Suppose we need AlGaIn2S6 (P-6m2) with a lattice parameter a of 3.9446 Å, within 0.0010 Å. Which pressure achieves this? Calculations with PBEsol in GPAW 26.7.0 will tell. Calculations are available only at the following settings: 0, 0.5, 1 and 2 GPa.

A first calculation at 0 GPa returns 3.9600 Å.

Recall that pressure usually shortens the lattice parameters. The value so far being too high, the next run takes 0.5 GPa, and the result is 3.9524 Å.

The linear estimate from the last two runs is about 1.01 GPa. Taking the nearest setting, 1 GPa, we find 3.9449 Å.

Here the result meets the target within the tolerance, and the search is complete after three runs.